Target: a band gap of 2.862 eV for In2Si2O7 (C2/m), within 0.002 eV. The setting varied is strain along [100] under uniaxial stress, and each run is carried out with PBEsol in VASP. Runs are possible at -2.4, -1.2, 0, +1.2 and +2.4 % and at no other setting.

A first calculation at 0 % returns 2.846 eV.

The value is below the target. With only one point, the direction is not yet known, so the next run is at +2.4 %, giving 2.759 eV.

The last step went the wrong way, so the next run is at -2.4 %, on the other side. It gives 2.862 eV.

The result is close enough to 2.862 eV, and the search stops here after three runs.

The following table records each of the runs in turn, from first to last.

| strain (%) | band gap (eV) |
|---|---|
| 0 | 2.846 |
| 2.4 | 2.759 |
| -2.4 | 2.862 |